The transverse strain of HfSiSnO6 (P2) as a function of strain along [010] under uniaxial stress

Using PET-OMAD-S in UPET, we search for the strain along [010] under uniaxial stress at which HfSiSnO6 (P2) has a transverse strain of -1.361 %, to within 0.100 %. Calculations are available only at -3, -1.5, +1.5 and +3 %.

Starting at -1.5 %, we obtain 0.663 %.

It is known that a crystal that is stretched in one direction usually shrinks across it. As the result was too high, the search moved to +3 % and obtained -1.409 %. This value falls within the tolerance, and no further runs are needed.